GaInP2 (P3m1): setting the band gap through the choice of shear strain between [11-20] and [1-100]

The aim was a band gap of 1.584 eV for GaInP2 (P3m1), to within 0.009 eV, by adjusting the shear strain between [11-20] and [1-100]. The calculations used TASK in GPAW 26.7.0. Before these calculations, the structures were relaxed with a different method, PBEsol. The available settings are limited to 0, +1.5, +3 and +4.5 %, so the answer has to be taken from among these.

At 0 %, the calculation gives 1.699 eV. With the first run at the end of the available range giving a value that is too high, all remaining settings lie on one side of it. Of these, +3 % is tried next and gives 1.588 eV. This meets the target within the tolerance. The search is complete after two runs.